## Biaxial strain in the (0001) plane required for a given mean nearest-neighbour distance in CsTlPb2F6 (R3)

Target: mean nearest-neighbour distance of CsTlPb2F6 (R3) equal to 2.5044 Å, within 0.0010 Å. The biaxial strain in the (0001) plane needed is found from SevenNet-0 calculations in SevenNet. The available settings are limited to -1, -0.5, 0, +0.5 and +1 %.

Run 1, at -1 %: 2.5219 Å.

With the first value too high and the first setting already at the edge of the range, all remaining candidates lie on one side. The run at -0.5 % followed, giving 2.5156 Å.

The last two runs, joined by a straight line, put the target near +0.39 %. At +0.5 %, the nearest available setting, 2.5045 Å is obtained.

The result lies within the tolerance of the target, so the search was ended after three runs.